# Required share of Si replaced by Ge for a target formation energy in SiO2 (P4_12_12)

Task: find the share of Si replaced by Ge at which the formation energy of SiO2 (P4_12_12) reaches -1.880 eV/atom, within 0.060 eV/atom. Calculations use PBEsol in GPAW. Runs are possible at 0, 25, 50, 75 and 100 % only.

First run, at 100 %: -1.625 eV/atom. Run one was made at an extreme setting and came out too high. That leaves settings on one side only. 50 % is next, with a result of -2.183 eV/atom.

The last two points, joined by a straight line, hit the target near 77 %. Next run: 75 %. Result: -1.904 eV/atom. This is within the tolerance. The search ends after three runs.

Table of all runs, in the order performed:

| share replaced (%) | formation energy (eV/atom) |
|---|---|
| 100 | -1.625 |
| 50 | -2.183 |
| 75 | -1.904 |